The task is to pick out, among 13 crystals that contain gallium, one with a formation energy of −0.222 eV/atom, within 0.030 eV/atom. Each candidate is calculated in turn with PET-OMAD-S in UPET 0.3.1.

The following table gives the known mean atomic mass for every candidate.

| candidate | structure | mean atomic mass (u) |
|---|---|---|
| AlGa4InN6 | Cm | 42.1 |
| Al4GaIn2BN8 | Cm | 33.1 |
| Ga4Cu2P2SeS3 | C2 | 53.6 |
| Ga3In2Sb3N8 | Pm | 57.3 |
| Ga5BAs6 | Pmm2 | 67.4 |
| Al3GaIn2N6 | P31m | 38.7 |
| Al2Ga2As3N | Pm | 54.0 |
| GaInAs2 | P-4m2 | 83.6 |
| Y2AlGaN4 | P2/m | 41.3 |
| AlGa3B2N6 | Cm | 28.5 |
| Al2Ga3InSb6 | P3m1 | 92.4 |
| BaLi2Ga2 | I4/mmm | 58.1 |
| Ga3As2P | I-4m2 | 65.0 |

Among crystals that contain gallium, the mean atomic mass and the formation energy tend to rise together in earlier results, so a higher mean atomic mass points to a higher formation energy. This helps decide where to look. For AlGa3B2N6, the first crystal tried, the result is −0.724 eV/atom. That is too low, so the next candidate should have a higher mean atomic mass: Al2Ga2As3N, with 54.0 u. It gives −0.333 eV/atom. Following a straight line through the last two points leads to a mean atomic mass of about 61.2 u. The best match left is BaLi2Ga2, with 58.1 u, and the calculation returns −0.290 eV/atom. On a linear estimate from the last two results, the target lies at a mean atomic mass near 64.6 u. Ga3As2P, with 65.0 u, is the closest of the remaining crystals and gives −0.336 eV/atom. Ga3As2P breaks the rule of thumb by moving away from the target, so more than the mean atomic mass must be at work. The search continues nonetheless. Since the value is below the target, the search moves to a crystal with a higher mean atomic mass, namely Ga5BAs6 (67.4 u), which gives −0.196 eV/atom. This is within the tolerance of the target value, so this crystal is the answer.